This section seeks the biaxial strain in the (0001) plane that brings the density of BN (P-6m2) to 2.25 g/cm³ within 0.01 g/cm³, using a series of rev-vdW-DF2 calculations in Quantum ESPRESSO. The set of settings at which calculations were possible is limited to 0, +1.5, +3 and +4.5 %.

At 0 %, the initial run yields 2.31 g/cm³.

At this stage the result is too high. It is known that stretching a crystal usually lowers its density, and the search therefore moves to +1.5 %. This setting gives 2.25 g/cm³.

The target is thus reached within the tolerance, and the search ends here.